We search 15 crystals that contain aluminium for one with a minimum direct gap of 4.347 eV within 0.100 eV, calculating the minimum direct gap with r2SCAN in VASP for one candidate at a time.

The following table gives the mean nearest-neighbour distance of each candidate as obtained in earlier calculations.

| candidate | structure | mean nearest-neighbour distance (Å) |
|---|---|---|
| LaYAl2O6 | R32 | 1.988 |
| Sc3Al2InN6 | Pmm2 | 2.131 |
| Al4N3F3 | C2 | 1.863 |
| ScAl2InS6 | Cm | 2.362 |
| LiZrAlPd | F-43m | 2.744 |
| AlIn2As3 | I-4m2 | 2.556 |
| AlAgSeS | Cc | 2.363 |
| Al3InP4 | Amm2 | 2.386 |
| ScTa2AlO8 | P2 | 1.928 |
| AlGa4Sb5 | R3m | 2.658 |
| NbAlO4 | C2/m | 1.858 |
| LaAl2Bi5O12 | Cm | 2.013 |
| AlIn2Sb3 | I-4m2 | 2.763 |
| AlIn2AsP2 | Cm | 2.448 |
| AlBP2 | R3m | 2.083 |

Among crystals that contain aluminium, a larger mean nearest-neighbour distance mostly goes with a smaller minimum direct gap in earlier results. We use this trend to choose the next candidate. The first candidate, Al3InP4, gives 1.800 eV. The value falls short of the target, and we choose Al4N3F3, whose mean nearest-neighbour distance is smaller at 1.863 Å. It gives 3.994 eV. This is too low, so we turn to a crystal with a smaller mean nearest-neighbour distance: NbAlO4, with 1.858 Å, gives 4.250 eV. With this result, the search finds the crystal that matches the target of 4.347 eV.